The target is a formation energy of −2.01 eV/atom ± 0.08 eV/atom. Among 12 crystals that contain cadmium, candidates are calculated one by one using PBE (VASP 6.6.1). The mean atomic mass of each candidate is known beforehand and listed below.

```
candidate,structure,mean atomic mass (u)
Cd10Te8SeS,Cm,112.8
ZnCdHgS3,Cm,79.1
MgCd4Se2S3,Cm,72.8
Cd5TeSeS3,Imm2,86.5
Ba3CdSb2O9,P-3m1,60.8
La2Cd3FeCu6,P2/m,87.7
ZnCdW2O8,P2,56.1
SrAlCdSi2,P3m1,56.6
Cd5SeS4,R3m,76.9
CdHgSb2S4Cl2,Pmn2_1,75.6
ScInCdO4,R3m,48.0
Cd2AsCl,R-3m,83.8
```

Among crystals that contain cadmium, previous calculations indicate that those with a higher mean atomic mass mostly have a higher formation energy, which is used to select the next candidate.

For ZnCdW2O8, the first candidate, the calculated formation energy is −1.89 eV/atom.

This is above the target, so the next candidate has a lower mean atomic mass: ScInCdO4, with a mean atomic mass of 48.0 u. It gives −2.07 eV/atom.

This crystal is therefore identified as the one sought, and no further candidates are examined.